**Crystals that contain selenium screened for band gap**

This section searches 10 crystals that contain selenium for a band gap of 0.6 eV, within 0.1 eV. Calculations are done individually with VASP 6.6.1, using PBE+rVV10L. The calculations were performed on structures previously relaxed with r2SCAN+D3(BJ).

Known values of the mean atomic mass for all candidates are given in the following table.

```json
[
  {"candidate": "Sn2Se3S (P3m1)", "mean atomic mass (u)": 84},
  {"candidate": "TiWSe4 (Pmma)", "mean atomic mass (u)": 91},
  {"candidate": "TiW2MoSe8 (Pmm2)", "mean atomic mass (u)": 95},
  {"candidate": "Al4Se3S (P3m1)", "mean atomic mass (u)": 47},
  {"candidate": "Hf2SnSe4S2 (Cm)", "mean atomic mass (u)": 95},
  {"candidate": "HfSn2Se4S2 (Cm)", "mean atomic mass (u)": 88},
  {"candidate": "WMoSeS3 (Cm)", "mean atomic mass (u)": 76},
  {"candidate": "WMo3Se2S6 (Pmm2)", "mean atomic mass (u)": 68},
  {"candidate": "ReW3Se4S4 (P3m1)", "mean atomic mass (u)": 98},
  {"candidate": "WMoSe2S2 (Pm)", "mean atomic mass (u)": 84}
]
```

For crystals that contain selenium, earlier results indicate that a higher mean atomic mass mostly goes with a smaller band gap. The next candidate is chosen on this basis. For WMoSeS3, the first candidate, the calculated band gap is 0.9 eV. Above target. Next is Sn2Se3S, with a higher mean atomic mass (84 u). Result: 0.6 eV. This crystal is the one sought, and the search ends.